# Searching crystals of two elements for a chosen maximum zone-centre phonon frequency without LO shift

The search covers 12 crystals of two elements. Its aim is a maximum zone-centre phonon frequency without LO shift of 282 cm⁻¹, within 3 cm⁻¹. Each step is one calculation with MEAM in LAMMPS 22 Jul 2025.

Already known for all candidates is the mean atomic mass. It appears in the table.

<table>
<tr><th>candidate</th><th>mean atomic mass (u)</th></tr>
<tr><td>Ni4Pt3 (C2/m)</td><td>117.1</td></tr>
<tr><td>NiPd (CsCl type)</td><td>82.6</td></tr>
<tr><td>Co3Ni2 (C2/m)</td><td>58.8</td></tr>
<tr><td>Ni7Pd (P2/m)</td><td>64.7</td></tr>
<tr><td>Ni4Pd (R-3m)</td><td>68.2</td></tr>
<tr><td>NiPd (C2/m)</td><td>82.6</td></tr>
<tr><td>Ni3Pd (P2_1/m)</td><td>70.6</td></tr>
<tr><td>Fe6Co (C2/m)</td><td>56.3</td></tr>
<tr><td>Ni2Pd (P-3m1)</td><td>74.6</td></tr>
<tr><td>SiC (wurtzite)</td><td>20.0</td></tr>
<tr><td>Ni2Pd (CdI2 type)</td><td>74.6</td></tr>
<tr><td>MnCo3 (P-6m2)</td><td>57.9</td></tr>
</table>

Earlier results for crystals of two elements show a trend. Those with a higher mean atomic mass mostly have a lower maximum zone-centre phonon frequency without LO shift. This guides the choice of candidate.

For NiPd (CsCl type), the first candidate, the maximum zone-centre phonon frequency without LO shift is 274 cm⁻¹.

A result that is too low calls for a lower mean atomic mass. The candidate Ni2Pd (P-3m1) has 74.6 u. It yields 254 cm⁻¹.

The calculation for Ni2Pd (P-3m1) did not bring the target closer. Clearly the mean atomic mass does not decide alone. The search continues. A result that is too low calls for a lower mean atomic mass. The candidate Ni4Pd has 68.2 u. It yields 293 cm⁻¹.

The last two results, joined by a straight line, suggest a mean atomic mass of about 70.0 u. Among those left, Ni3Pd (70.6 u) is closest, and it gives 282 cm⁻¹.

The crystal matches the target within the tolerance. No further candidates are needed.